Task: find which of 10 crystals that contain scandium has a volume per atom of 18.38 Å³, within 0.70 Å³. The volume per atom is calculated for one candidate at a time, with PBE in VASP 6.6.1. The search starts from the known mean atomic mass of each crystal, listed here.

```
candidate         structure  mean atomic mass (u)
ScTiTe3              P4/mmm                    95
NaSc                WC type                    34
CsSc2                P6/mmm                    74
CaMgSc3    cubic perovskite                    40
ScAlN2                P-3m1                    25
ScSbS3                P-6m2                    53
ScTeI4                 Cmmm                   113
ScAl3As4             Pmn2_1                    53
ScAl2P3                P4mm                    32
Sc4BSb3            P6_3/mmc                    69
```

Earlier results on crystals that contain scandium are used here. In that group, the volume per atom is mostly larger where the mean atomic mass is higher. Start: CsSc2, with a volume per atom of 35.17 Å³. Too high. Next is a crystal with a lower mean atomic mass: ScAlN2, at 25 u. It gives 10.25 Å³. The last two results, on a straight line, point to a mean atomic mass of about 41 u. CaMgSc3 (40 u) is nearest and gives 31.33 Å³. A linear estimate puts the target at about 31 u in mean atomic mass. The nearest candidate left is ScAl2P3, with 32 u. Result: 18.79 Å³. This crystal fits the target 18.38 Å³. The search ends here, after four runs.